Density of states near the Fermi level screening across crystals of space group Fm-3m

Which of these 13 crystals of space group Fm-3m reaches a density of states near the Fermi level of 0.61 states/eV per atom, to within 0.03 states/eV per atom? Candidates were calculated one by one, TPSS in VASP 6.6.1. The structures had been relaxed with r2SCAN beforehand. Mean atomic mass is available for all candidates beforehand:

```json
[
  {"candidate": "K2PbClF6", "mean atomic mass (u)": 43.48},
  {"candidate": "CdAu3", "mean atomic mass (u)": 175.83},
  {"candidate": "Au3Ge", "mean atomic mass (u)": 165.88},
  {"candidate": "HfTiF6", "mean atomic mass (u)": 42.54},
  {"candidate": "Na2PbClF6", "mean atomic mass (u)": 40.26},
  {"candidate": "Ba2CoWO6", "mean atomic mass (u)": 61.34},
  {"candidate": "Ba2MgWS6", "mean atomic mass (u)": 67.52},
  {"candidate": "Cs2PbClF6", "mean atomic mass (u)": 62.25},
  {"candidate": "Rb2PbClF6", "mean atomic mass (u)": 52.76},
  {"candidate": "Sr2HfFeO6", "mean atomic mass (u)": 50.56},
  {"candidate": "CoWPb2O6", "mean atomic mass (u)": 75.32},
  {"candidate": "Au3Si", "mean atomic mass (u)": 154.75},
  {"candidate": "HfTiBr6", "mean atomic mass (u)": 88.22}
]
```

Previous results for crystals of space group Fm-3m say that a higher mean atomic mass mostly means a lower density of states near the Fermi level, at least within this group. The search relies on that.

First candidate: K2PbClF6, with a density of states near the Fermi level of 0.85 states/eV per atom. The result is too high. HfTiBr6, whose mean atomic mass is 88.22 u and so higher, gives 0.62 states/eV per atom. HfTiBr6 is on target at 0.62 states/eV per atom. That took two runs.